Screening bismuth-doped crystals that contain selenium for a given change in volume per atom

To find which of 14 bismuth-doped crystals that contain selenium has a change in volume per atom of 0.8 % within 0.1 %, we run r2SCAN calculations in VASP, one candidate at a time.

From earlier calculations, we have the following values of distance to the site's neighbours for the candidates.

| candidate | crystal structure | defect | mean distance to neighbours (Å) |
|---|---|---|---|
| PbSe | rock salt | Bi-doped, cell of 32 atoms | 3.0202 |
| Zn2SeS | R3m | Bi-doped, cell of 32 atoms | 2.6176 |
| Mg3SeS2 | P3m1 | Bi-doped, cell of 24 atoms | 2.7845 |
| ZnCd3Se2S2 | P3m1 | Bi-doped, cell of 32 atoms | 2.8035 |
| ZnHgSe2 | P3m1 | Bi-doped, cell of 32 atoms | 2.7530 |
| CdPbSe2 | P6_3mc | Bi-doped, cell of 32 atoms | 2.7738 |
| K2CdSe2O6 | R-3m | Bi-doped, cell of 44 atoms | 2.0028 |
| ZnCdSe2 | P3m1 | Bi-doped, cell of 32 atoms | 2.7478 |
| Mg2Cd2Te3Se | R3m | Bi-doped, cell of 32 atoms | 2.8484 |
| Pb6Te5Se | P-3m1 | Bi-doped, cell of 36 atoms | 3.1051 |
| Li2Cu2TeSe | P4mm | Bi-doped, cell of 24 atoms | 2.7887 |
| Ge3Sn3TeSe5 | P3m1 | Bi-doped, cell of 36 atoms | 3.1395 |
| MgCu3Se2S2 | P3m1 | Bi-doped, cell of 32 atoms | 2.6408 |
| Cu3SbSe4 | I-42m | Bi-doped, cell of 32 atoms | 2.7410 |

Among bismuth-doped crystals that contain selenium, earlier results indicate that the distance to the site's neighbours and the change in volume per atom tend to move in opposite directions. This is used to guide the choice.

The first candidate is Bi-doped MgCu3Se2S2, with a change in volume per atom of 2.2 %.

Since the result is above the target, the next candidate should have a larger distance to the site's neighbours. We pick Bi-doped Mg2Cd2Te3Se (2.8484 Å), which gives 0.3 %.

A linear estimate through the two most recent results gives a distance to the site's neighbours of about 2.7938 Å. Of the candidates still available, Bi-doped Li2Cu2TeSe lies nearest at 2.7887 Å, and its result is 0.2 %.

Here the trend fails: Bi-doped Li2Cu2TeSe lands further from the target, so factors other than the distance to the site's neighbours must play a part. The search goes on. Since the result is below the target, the next candidate should have a smaller distance to the site's neighbours. We pick Bi-doped Cu3SbSe4 (2.7410 Å), which gives 0.8 %.

This crystal fits the target of 0.8 %, which ends the search.